Setting the density of HfNbAlC (P-3m1) by varying the strain along [0001] under uniaxial stress

For HfNbAlC (P-3m1), the strain along [0001] under uniaxial stress giving a density of 8.36 g/cm³ (within 0.01 g/cm³) is determined by a series of PBEsol runs in Quantum ESPRESSO. Calculations are available for -1.5, 0, +1.5 and +3 % only.

A first run at 0 % gives 8.43 g/cm³.

The result is too high, and stretching a crystal usually lowers its density. The next setting is therefore +1.5 %, for which 8.36 g/cm³ is obtained.

This is within the tolerance, and the search is ended.